Zinc-doped crystals: picking one by its maximum gap near the Fermi level

Which of these 11 zinc-doped crystals has a maximum gap near the Fermi level of 3.98 eV, within 0.10 eV? We find out by running r2SCAN in the unnamed code on one candidate at a time. Earlier calculations already give the change in volume per atom of each candidate, so we list them here.

| candidate | crystal structure | defect | change in volume (%) |
|---|---|---|---|
| Al3BN4 | Cmc2_1 | Zn-doped, cell of 48 atoms | 0.5 |
| Mg2AlAgTe4 | I-42m | Zn-doped, cell of 40 atoms | -0.2 |
| AlGa3As2P2 | Cm | Zn-doped, cell of 32 atoms | -0.3 |
| Ga3InN4 | P6_3mc | Zn-doped, cell of 32 atoms | 0.3 |
| Al5As2P3 | I-4m2 | Zn-doped, cell of 50 atoms | -0.1 |
| LiCl | rock salt | Zn-doped, cell of 54 atoms | 1.7 |
| In4CuAg3Te8 | P-4 | Zn-doped, cell of 32 atoms | -1.8 |
| GaAlN2 | P3m1 | Zn-doped, cell of 32 atoms | 0.3 |
| InAgO2 | R-3m | Zn-doped, cell of 28 atoms | -2.5 |
| CdCu2SiS4 | Pmn2_1 | Zn-doped, cell of 32 atoms | -1.6 |
| InAgSe2 | I-42d | Zn-doped, cell of 32 atoms | -0.1 |

Among zinc-doped crystals, a larger change in volume per atom mostly goes with a larger maximum gap near the Fermi level, judging by earlier results. That guides our choice here.

We try Zn-doped CdCu2SiS4 first and find 1.52 eV. The result is below the target, so we go for a larger change in volume per atom. With Zn-doped Al3BN4, at 0.5 %, we get 4.04 eV. Here we find it: this is the crystal we are after.